## Strain along [001] under uniaxial stress as a control on the minimum direct gap of SnO2 (rutile)

Our target is a minimum direct gap of 3.075 eV for SnO2 (rutile), within 0.020 eV. We vary the strain along [001] under uniaxial stress and calculate each setting with GLLB-SC in GPAW. PBEsol supplies the relaxed structures on which these calculations rest. We restrict the search to -3, -2, -1 and 0 %, since these are the only settings at which a run is possible.

At 0 %, our first run yields 3.023 eV.
Our first choice is the setting at one end of the range, and the result is too low. Only one side is left to search. We continue with −1 %, which gives 3.105 eV.
The search ends without a match. Between the neighbouring settings −1 % and 0 % the result crosses 3.075 eV, yet both miss the tolerance. −1 % gives the nearest value, 3.105 eV, and the crossing lies at about −0.6 % by linear interpolation.